**Searching over the strain along [010] under uniaxial stress for a target minimum direct gap in Si3Ge2 (C2/m)**

In this example we ask at which strain along [010] under uniaxial stress the minimum direct gap of Si3Ge2 (C2/m) reaches 1.10 eV, within 0.01 eV. We answer the question with calculations using HSE06@PBE in GPAW. The geometry of each crystal was fixed in advance by a relaxation with PBE. In the present case, a calculation can be run at -3, -2, -1 and 0 % only.

The first run, at 0 %, gives 1.36 eV. Since the first run sat at the edge of the available settings and its value was too high, the remaining settings all lie on one side. Of these, -2 % is tried next and gives 1.23 eV. The change went the right way but fell short. A further step, to -3 %, yields 1.10 eV. With this result the target is met within the tolerance. In total the search required three runs.